Finding the thickness of a film with (010) faces that gives CsGeBr2Cl (Cm) a chosen band gap

In this search, the setting that changes is the thickness of a film with (010) faces, and the goal is a band gap of 3.04 eV for CsGeBr2Cl (Cm), within 0.06 eV. All runs use PBE in GPAW 26.7.0. It helps to keep in mind that the calculations cover just 4, 8, 12 and 16 Å, and nothing beyond these settings.

A first calculation at 4 Å yields 3.40 eV.

The first run already used a setting at one end of the available range, and its result came out too high. That leaves only settings on one side to try, so the next run uses 8 Å. It gives 3.02 eV. The target of 3.04 eV has now been reached closely enough, and the search finishes after two runs.